## Selection from crystals that contain aluminium for a given effective electron mass

Goal: among 15 crystals that contain aluminium, one with an effective electron mass of 0.46 mₑ, within 0.02 mₑ. Candidates run one by one with PBE in VASP 6.6.1. Earlier calculations give the band gap of each candidate:

| candidate | band gap (eV) |
|---|---|
| InAlN2 (P-6m2) | 0.65 |
| AlInCu2O4 (Pnnm) | 0.99 |
| LaZrAlPbO6 (F-43m) | 3.10 |
| Lu2ScAlO6 (P4/mmm) | 2.60 |
| AlBSbP (P3m1) | 0.68 |
| Al8AsP7 (R3m) | 1.28 |
| ScAlGaN3 (Cmmm) | 0.40 |
| Al3Ga4InN8 (Cm) | 1.74 |
| LuAlGa2S6 (R3) | 1.11 |
| Al5GaAs6 (Pmm2) | 1.41 |
| Al4Ga3As7 (R3m) | 0.78 |
| Al3InSb4 (Amm2) | 0.68 |
| Al5GaN6 (P31m) | 3.62 |
| ZnAl3GaCdO8 (P-1) | 1.93 |
| Al2Te3 (R3) | 0.60 |

The choice is guided by earlier results for crystals that contain aluminium: where the band gap is larger, the effective electron mass is mostly larger. Al4Ga3As7 first: 0.06 mₑ. That is too low, so the next candidate has a larger band gap: Lu2ScAlO6, with 2.60 eV. It gives 0.47 mₑ. This is the crystal sought, found after two runs.